Locating a desired band gap among crystals of space group P2_1/c

Calculations with mBJ in VASP, performed for one candidate at a time, were used to find which of 12 crystals of space group P2_1/c has a band gap of 8.0 eV, within 0.2 eV. Structural relaxation had been carried out beforehand with PBE.

The table below lists the known mean atomic mass of each candidate.

| candidate | mean atomic mass (u) |
|---|---|
| Mg3P2O8 | 20.22 |
| Mg3As2O8 | 26.98 |
| SnPSe3 | 77.32 |
| ZrO2 | 41.07 |
| Na2ZnO2 | 28.67 |
| Ca3WO6 | 40.01 |
| Li2ZnO2 | 22.25 |
| La2MgTiO6 | 44.60 |
| CsBSe3 | 76.13 |
| Cs2Se | 114.93 |
| SnSiO4 | 35.13 |
| WO3 | 57.96 |

In earlier results for crystals of space group P2_1/c, those with a higher mean atomic mass were mostly found to have a smaller band gap, and the candidates were selected accordingly.

Starting with WO3, we obtain a band gap of 2.1 eV. With the value below the target, we turned to Mg3P2O8, whose mean atomic mass is lower at 20.22 u, giving 8.1 eV. The search among crystals stopped here, with the sought crystal identified after two runs.